At which biaxial strain in the (100) plane does the volume per atom of InCo2Sb (C2/m) come to 15.33 Å³, within a tolerance of 0.03 Å³? To answer this, a series of PET-OMAD-S calculations was run in UPET 0.3.1. Calculations are available only at -4.5, -3, -1.5 and 0 %, so the answer can be given only in terms of these settings.

The first run, at 0 %, gives 15.99 Å³. It is established that stretching a crystal usually gives it more volume. As the value found up to this point is too high, the search continued at −1.5 %, where the calculation gave 15.73 Å³.

The last two runs, joined by a straight line, suggest that the target lies at about −3.8 %. The next run therefore uses −4.5 %, the nearest setting available, and gives 15.34 Å³. With this value inside the tolerance, the search is complete, having taken three runs in total.